## Picking from crystals of space group I4/mmm by effective electron mass

The question now is which of 11 crystals of space group I4/mmm has an effective electron mass of 0.46 mₑ, to within 0.01 mₑ. I calculate the effective electron mass with PBE in FLEUR, one candidate at a time. I should add that the structures themselves were relaxed earlier with PBEsol, not with the method used for these values.

I start from the band gap of the candidates, which is known from earlier calculations:

| candidate | band gap (eV) |
|---|---|
| Ba3Pb2O7 | 0.413 |
| La2TeO2 | 2.080 |
| Al2GaN3 | 2.607 |
| Cs2AlInBr2Cl4 | 2.315 |
| K2Na2H3Cl | 2.662 |
| Ca4Sb2O | 0.859 |
| K2MgH2F2 | 4.747 |
| YSc2GaN4 | 0.514 |
| Cs3I2Br | 3.999 |
| YSc2InN4 | 0.673 |
| YSc2AlN4 | 0.371 |

I rely on a pattern seen earlier for crystals of space group I4/mmm: those with a larger band gap mostly show a larger effective electron mass.

To begin, I calculate Cs2AlInBr2Cl4 and obtain an effective electron mass of 0.39 mₑ.

The value falls short, so I look for a larger band gap and pick K2Na2H3Cl, at 2.662 eV. Its result is 0.57 mₑ.

Drawing a straight line through the two latest points, I expect the target at a band gap of about 2.450 eV. I take Al2GaN3, at 2.607 eV, the nearest one left, and obtain 0.46 mₑ.

That meets the target 0.46 mₑ within the tolerance, so the search ends with this crystal.